Using PBE in VASP, we searched for the biaxial strain in the (010) plane at which the in-plane stress of GaIn2Sb3 (Cc) equalled 0.370 GPa within 0.080 GPa. Only -1, -0.5, +0.5 and +1 % were open to calculation, so the answer had to be chosen from among these values.

The first run, at -0.5 %, gave -0.380 GPa.

The result so far was too low. Since more stretching needs more tensile stress, the next run used +0.5 %, which gave 0.374 GPa.

With the result inside the tolerance around the target of 0.370 GPa, the search finished after two runs.

Interpolating between the runs, exactly 0.370 GPa would have been reached at about +0.495 %.